Screening crystals that contain holmium by Fermi velocity

The Fermi velocity should be 1.58 ×10⁵ m/s, within 0.03 ×10⁵ m/s. Candidates: 8 crystals that contain holmium, calculated in turn with r2SCAN in VASP 6.6.1. Earlier calculations give the volume per atom of each candidate:

```
candidate              volume per atom (Å³)
HoPtSb (half-Heusler)                 23.90
HoTe (rock salt)                      29.75
HoAs (rock salt)                      24.28
HoBi (rock salt)                      31.65
HoB2 (P6/mmm)                         11.86
HoSe (rock salt)                      24.01
HoSb (rock salt)                      29.79
HoS (rock salt)                       21.02
```

In earlier results for crystals that contain holmium, volume per atom and Fermi velocity mostly move in opposite directions: a larger volume per atom goes with a lower Fermi velocity. The next candidate is chosen on that basis.

Starting with HoB2: 5.69 ×10⁵ m/s.

Too high, so a crystal with a larger volume per atom is next: HoTe (volume per atom 29.75 Å³). It gives 1.32 ×10⁵ m/s.

Too low. HoAs, whose volume per atom is 24.28 Å³, is smaller in volume per atom and gives 1.59 ×10⁵ m/s.

The result is close enough to 1.58 ×10⁵ m/s, and the search ends with this crystal.